# Tuning the strain normal to the plane of CdH2O2 (P-3m1) by biaxial strain in the (0001) plane

This section asks which biaxial strain in the (0001) plane gives CdH2O2 (P-3m1) a strain normal to the plane of 0.91 %, within 0.09 %, and answers it with r2SCAN+D3(BJ) calculations in VASP 6.6.1. Calculations can be done at -1, -0.5, +0.5 and +1 % and at no other setting.

The search begins at +0.5 %, with a result of -0.45 %. It is known that a crystal that is stretched in a plane usually gets thinner across it. With the current value too low, the search continues at -0.5 %, which yields 0.46 %. By a linear estimate from the last two runs, the target lies at about -0.99 %. The next run is at -1 %, the nearest available setting, and gives 0.92 %. This agrees with 0.91 % to within the tolerance, and the search is complete.